The target was a mean nearest-neighbour distance of 1.907 Å for Al6C3N2 (R-3m), within 0.002 Å, reached by varying the pressure. The calculations used PBEsol in VASP. Runs were possible only at 0, 3, 6 and 12 GPa.

The first run, at 3 GPa, gave 1.897 Å. The value so far was too low. Since pressure usually brings the atoms closer together, the next run used 0 GPa, which gave 1.906 Å. The result fell inside the tolerance, so no further runs were made. The search took two runs.